To identify which of 9 crystals that contain phosphorus reaches an estimated Vickers hardness of 6.63 GPa within 0.10 GPa, the estimated Vickers hardness is calculated candidate by candidate with LDA as implemented in CP2K. For each candidate, the formation energy obtained in earlier calculations is given in the table below.

```json
[
  {"candidate": "Al4As3P", "structure": "Amm2", "formation energy (eV/atom)": -0.5286},
  {"candidate": "In4Sb3P", "structure": "P-4m2", "formation energy (eV/atom)": -0.1079},
  {"candidate": "AlInP2", "structure": "P-4m2", "formation energy (eV/atom)": -0.4189},
  {"candidate": "In4SbAs2P", "structure": "P-42m", "formation energy (eV/atom)": -0.1609},
  {"candidate": "AlIn3Sb3P", "structure": "R3m", "formation energy (eV/atom)": -0.1384},
  {"candidate": "Ga3As2P", "structure": "Imm2", "formation energy (eV/atom)": -0.3579},
  {"candidate": "Al3AsP2", "structure": "P3m1", "formation energy (eV/atom)": -0.5847},
  {"candidate": "AlIn4AsP4", "structure": "Imm2", "formation energy (eV/atom)": -0.2846},
  {"candidate": "AlB2AsP2", "structure": "I-4m2", "formation energy (eV/atom)": -0.2035}
]
```

In earlier results for crystals that contain phosphorus, crystals with a higher formation energy were mostly found to have a lower estimated Vickers hardness, and this was taken into account in choosing the next candidate.

For In4Sb3P, the first crystal calculated, the estimated Vickers hardness comes out as 3.66 GPa. The result lies below the target. Accordingly, AlIn4AsP4, whose formation energy of -0.2846 eV/atom is lower, is calculated next and gives 5.27 GPa. Linear estimation based on the previous two results points to a formation energy of about -0.4339 eV/atom. Accordingly, AlInP2, with -0.4189 eV/atom, is calculated next, giving 6.10 GPa. A linear estimate from the two most recent results suggests a formation energy of roughly -0.5047 eV/atom. The closest candidate left is Al4As3P, at -0.5286 eV/atom, which yields 6.70 GPa. This crystal is therefore the one that was sought, and the search was concluded after four runs.